Calculations at the PBE level in FLEUR are used here to find, one by one, which of 12 crystals of the NiAs type has a degree of spin polarisation near the Fermi level of 32.29 %, within 2.00 %. As input, the calculations used structures previously relaxed with PBEsol.

Each candidate comes with a known mean atomic mass, listed here.

\begin{tabular}{lr}
\hline
candidate & mean atomic mass (u) \\
\hline
FeAs & 65.38 \\
FePd & 81.13 \\
CoPd & 82.68 \\
CrAs & 63.46 \\
VSe & 64.96 \\
FeSi & 41.97 \\
CrSe & 65.48 \\
MnAs & 64.93 \\
MnSe & 66.95 \\
FeSb & 88.80 \\
CrTe & 89.80 \\
FeSe & 67.41 \\
\hline
\end{tabular}

Guiding the choice is a rule from earlier results for crystals of the NiAs type: a higher mean atomic mass mostly comes with a higher degree of spin polarisation near the Fermi level.

Starting with FePd, the calculation gives 62.76 %.

Since the result is above the target, CrAs is chosen next for its lower mean atomic mass of 63.46 u. Its result is 22.90 %.

From the last two results, a straight line points to a mean atomic mass of about 67.62 u. Closest to that is FeSe, with 67.41 u, which gives 37.18 %.

Joining the last two results by a straight line gives a mean atomic mass of about 66.06 u. CrSe, with 65.48 u, is nearest among those left and yields 44.69 %.

That is further from the target than before, so the mean atomic mass of CrSe did not predict it well. The search continues. Since the result is too high, MnAs is chosen next for its lower mean atomic mass of 64.93 u, and it gives 15.89 %.

Too low. Next is FeAs, whose mean atomic mass of 65.38 u is higher, with a result of 31.84 %.

With this result the crystal that was looked for has been found.